**Target transverse speed of sound within a group of crystals that contain tin**

Search over 11 crystals that contain tin for a transverse speed of sound of 2.7 km/s, within 0.1 km/s. Method: PET-OMAD-S. Program: UPET. One candidate per run. The mean atomic mass of each candidate is already known:

```
candidate             mean atomic mass (u)
Si2GeSn (Fmm2)                        61.9
TiSn3TeSe3S4 (Cm)                     74.7
Si3GeSn2 (P3m1)                       65.7
CuAu3Sn2 (Immm)                      148.6
Mg8Si3Sn (Pm-3m)                      33.1
Cd2Sn2TeSe3 (P4/mmm)                 103.3
ZrHf3Ni4Sn4 (P-43m)                  111.4
Si7Sn5 (P3m1)                         65.8
GeSn4PbSe6 (C2/m)                    102.4
SnTe (rock salt)                     123.2
Ge2SnPb2 (R3m)                       135.7
```

For crystals that contain tin, earlier results indicate that the transverse speed of sound is mostly lower where the mean atomic mass is higher. The search uses this to decide which candidate to try.

The search starts with Si3GeSn2. The result is 2.5 km/s.

The result is below the target. Si2GeSn has a lower mean atomic mass (61.9 u) and is tried next. It gives 2.6 km/s.

This crystal meets the target. Done.